# Density as a selection criterion for crystals of space group P3m1

Problem: from 16 crystals of space group P3m1, find a crystal with a density of 6.0 g/cm³ (tolerance 0.2 g/cm³). The density is computed with PBE+D3(BJ) in VASP 6.6.1 for one candidate at a time.

The search is guided by the mean atomic mass, which is known for all candidates:

| candidate | mean atomic mass (u) |
|---|---|
| TiMoTe2S2 | 77.2 |
| WMoSe2S2 | 83.6 |
| W2SnS6 | 75.4 |
| NbMo3SeS7 | 57.0 |
| NbMoSeS3 | 60.7 |
| ZrHfNbTe6 | 125.4 |
| WTeSe | 130.1 |
| Al3In3Sb2N4 | 60.4 |
| MgZnO2 | 30.4 |
| AlGaPN | 35.4 |
| Re2Mo2Se7S | 95.8 |
| WMo2SeS5 | 68.3 |
| Ge5Se9S | 73.7 |
| TiSn3Se6S2 | 78.5 |
| Ta2Te3S | 129.5 |
| TiAsCl | 52.7 |

The choice is guided by a trend seen in earlier results for crystals of space group P3m1: where the mean atomic mass is higher, the density is mostly higher.

The search begins with WMoSe2S2, and the result is 7.5 g/cm³. A candidate with a lower mean atomic mass should bring the value down. The next one is Al3In3Sb2N4, whose mean atomic mass is 60.4 u, and it gives 5.9 g/cm³. This matches the target of 6.0 g/cm³ within the tolerance. The crystal sought has been found.